## Finding a crystal with a target mean nearest-neighbour distance among crystals that contain lithium

We look for a mean nearest-neighbour distance of 2.8799 Å, within 0.0300 Å, among 12 crystals that contain lithium, calculating one candidate at a time with MACE-MPA-0 in MACE 0.3.16. For guidance we use the mean atomic mass, which is known for all candidates:

| candidate | structure | mean atomic mass (u) |
|---|---|---|
| LiO | P6_3/mmc | 11.5 |
| LiAg3O2 | Pn-3m | 60.4 |
| NaLiCdSiO4 | Pmm2 | 29.3 |
| Li2HCl | R-3m | 12.6 |
| LiAl4Cu3O8 | C2 | 27.1 |
| Li2CdSiSe4 | I-4 | 58.8 |
| KLiSn4Br10 | I422 | 82.5 |
| Li2Ta3MnO8 | R3m | 52.8 |
| LiZn2Ni | Heusler | 49.1 |
| LiSn2BiO6 | P4/mmm | 54.9 |
| LiAl4Ag3O8 | C2 | 35.4 |
| Li2Hf2O5 | P4/mmm | 50.1 |

For crystals that contain lithium, earlier results suggest that the mean nearest-neighbour distance is mostly larger when the mean atomic mass is higher. We let this guide the search. First comes LiSn2BiO6: 2.1849 Å. Too low. We pick a crystal with a higher mean atomic mass, KLiSn4Br10 (82.5 u), and get 2.8941 Å. That matches 2.8799 Å closely enough, and we have found our crystal.